At which strain along [0001] under uniaxial stress does the density of GaN (wurtzite) reach 6.163 g/cm³, within 0.006 g/cm³? We answer this with PBEsol calculations in VASP. The accessible settings are restricted to -3.6, -2.4, -1.2 and 0 %.

At -2.4 %, the initial calculation yields 6.208 g/cm³. -1.2 % is chosen next because the value is too high and stretching a crystal usually lowers its density. This run gives 6.165 g/cm³. The search is complete after two runs, since this value matches the target within the tolerance.